For Al3GaSb4 (P-43m), we search for the biaxial strain in the (001) plane that gives an in-plane stress of 1.4 GPa, within 0.2 GPa. Each run uses PET-OMAD-S in UPET 0.3.1. We can run the calculations only at -2, -1, +1 and +2 %.

The first run, at +1 %, gives 0.7 GPa. The current value is too low. Physics tells us that more stretching needs more tensile stress. On that basis we pick +2 % next and get 1.5 GPa. With this result inside the tolerance, the search is complete.